# Finding the biaxial strain in the (001) plane that gives W2MoSe3S3 (Cm) the wanted in-plane stress

At which biaxial strain in the (001) plane does the in-plane stress of W2MoSe3S3 (Cm) reach 1.8 GPa, within 0.2 GPa? To answer this, we ran GFN1-xTB calculations in tblite. The available runs cover -1.6, -0.8, +0.8 and +1.6 %, and nothing in between or beyond.

A first calculation at −1.6 % comes out at −2.5 GPa.

The value so far is too low. Since more stretching needs more tensile stress, the next setting to try is +0.8 %, which gives 1.0 GPa.

From the last two runs, a linear estimate gives roughly +1.35 %. The next run is at +1.6 %, the nearest available, and gives 1.9 GPa.

That is within the tolerance, so the search stops here.